Which of these 11 crystals of space group P2/c that contain silicon has a density of 6.45 g/cm³, within 0.09 g/cm³? I calculated the density one candidate at a time with r2SCAN in VASP 6.6.1. The candidates, with their mean atomic mass, which is known already:

| candidate | mean atomic mass (u) |
|---|---|
| SrCaSi4 | 40 |
| TiVSi4 | 35 |
| ZrTiSi4 | 42 |
| SiGeO4 | 27 |
| Ti2Si3Ge | 42 |
| ZrHfSi4 | 64 |
| TiSiGe | 50 |
| Hf2SiGeO8 | 49 |
| SiGeSn2 | 85 |
| TiTaSi4 | 57 |
| TiMoSi4 | 43 |

Guide for the choice: in earlier results for crystals of space group P2/c that contain silicon, those with a higher mean atomic mass mostly also have a higher density.

First candidate: SrCaSi4. Its density comes out at 3.06 g/cm³. That's too low, so next is a crystal with a higher mean atomic mass: ZrHfSi4, at 64 u. It gives 6.50 g/cm³. This crystal fits the target of 6.45 g/cm³. The search ends here.